This search runs through 10 crystals of space group P-43m, one SevenNet-0 calculation in SevenNet at a time, until an elastic constant C12 of 43.7 GPa, within 3.0 GPa, turns up. Earlier work has calculated the volume per atom for all candidates. The table lists them.

| candidate | volume per atom (Å³) |
|---|---|
| ZnCd3S4 | 24.6 |
| BeCu3Te4 | 24.7 |
| Na2Zn3Te4 | 30.8 |
| Hg4Se3S | 29.9 |
| Zn3CdO4 | 13.5 |
| Al4Sb3As | 28.4 |
| Ge3C5 | 10.2 |
| Ge3Sn5 | 31.8 |
| Na3LuCdSe4 | 29.5 |
| Y4ZnAs4O | 22.7 |

In earlier results for crystals of space group P-43m, candidates whose volume per atom is larger mostly have an elastic constant C12 that is lower. This guides which one the search tries.

For Hg4Se3S, the first candidate, the calculation returns 39.3 GPa.

Too low. We turn to Na3LuCdSe4, whose volume per atom is smaller at 29.5 Å³, and obtain 25.5 GPa.

The value for Na3LuCdSe4 moves the wrong way. Other factors besides the volume per atom are at work, so we keep searching. To raise the value, we try Al4Sb3As, with a volume per atom of 28.4 Å³, which is smaller. It returns 42.3 GPa.

The result meets the target of 43.7 GPa, so this crystal is the answer.